This search covers 9 crystals of space group P-43m. We seek a band gap of 0.455 eV within 0.100 eV. Each candidate is calculated in turn with WC in Elk 10.4.9. Structural relaxation was done separately, with PBEsol.

Below, each candidate appears with its known mean atomic mass.

| candidate | mean atomic mass (u) |
|---|---|
| Zr3TiO8 | 37 |
| NbAg3S4 | 68 |
| InB3As4 | 56 |
| InB3N4 | 25 |
| AlB3N4 | 14 |
| AlIn3N4 | 53 |
| Si5Ge3 | 45 |
| Si3Ge5 | 56 |
| Zr3HfO8 | 48 |

In earlier results for crystals of space group P-43m, a smaller band gap mostly comes with a higher mean atomic mass. Candidates are chosen with this in mind.

We start with AlB3N4. It gives 3.492 eV.

This is too high, so a crystal with a higher mean atomic mass is next: Si5Ge3, with 45 u. It gives 0.397 eV.

It meets the target within the tolerance. The search ends after two runs.